Calculations with PET-OMAD-S+D3(BJ) in UPET 0.3.1 are used to determine the biaxial strain in the (110) plane at which Y2ScInN4 (I4/mmm) attains a density of 6.44 g/cm³, to within 0.02 g/cm³. At our disposal are runs at the settings -2, -1, 0 and +2 % and at no others, and it is within this set that the answer has to be found.

The first run, at 0 %, gives 6.35 g/cm³. It is known that stretching a crystal usually lowers its density. With the current value too low, this fixes the side on which the search must continue, and the run with -2 % returned 6.53 g/cm³. Drawing a straight line through the last two points, one expects the target near -1.0 %. The run at -1 %, the nearest setting to this, yields 6.44 g/cm³. That is close enough to 6.44 g/cm³, so no further run is needed.